**Search over pressure for a target minimum direct gap in GeO2 (rutile)**

Which pressure gives GeO2 (rutile) a minimum direct gap of 1.69 eV, within 0.03 eV? Runs with PBEsol in VASP are used to find it. Runs are available only at 0, 2.5, 5, 7.5 and 10 GPa.

The first run, at 0 GPa, gives 1.56 eV. The starting setting was the most extreme one available. Its value fell short of the target. Settings on the far side do not exist, so the search moved the other way. With 2.5 GPa, the value is 1.69 eV. No further runs are needed. The tolerance is met.